The question here was which of the 8 films with (10-10) faces that contain nickel reaches a maximum atomic spin moment of 2.817 μB to within 0.100 μB. I used PBEsol in Quantum ESPRESSO and calculated the candidates one after the other.

The table below lists the density of states near the Fermi level of each candidate, taken from earlier calculations.

| candidate | crystal structure | film | DOS within 0.2 eV of the Fermi level (states/eV per atom) |
|---|---|---|---|
| Ni(10-10) | hcp | 10.6 Å | 1.871 |
| NiPt(10-10) | R-3m | 3.9 Å | 1.797 |
| Mn5Ni2Pd3Ge5(10-10) | – | 10 Å, Ni at the surface | 0.523 |
| FeNi(10-10) | R-3m | 3.6 Å | 1.176 |
| NiPd(10-10) | P-3m1 | 6.9 Å | 1.699 |
| Al6Co2NiRu3(10-10) | P-3m1 | 10.7 Å | 0.591 |
| CoNi(10-10) | R-3m | 5.6 Å | 1.378 |
| MnNiTe2(10-10) | P-3m1 | 13.9 Å | 0.542 |

My choice was guided by a trend in earlier results for films with (10-10) faces that contain nickel: those with a higher density of states near the Fermi level mostly have a smaller maximum atomic spin moment.

I started with MnNiTe2(10-10), which gave 3.624 μB. Because the result was too high, I looked for a higher density of states near the Fermi level and chose FeNi(10-10) at 1.176 states/eV per atom. I got 2.849 μB. That meets the target of 2.817 μB within the tolerance, so this is the crystal I wanted, found after two runs.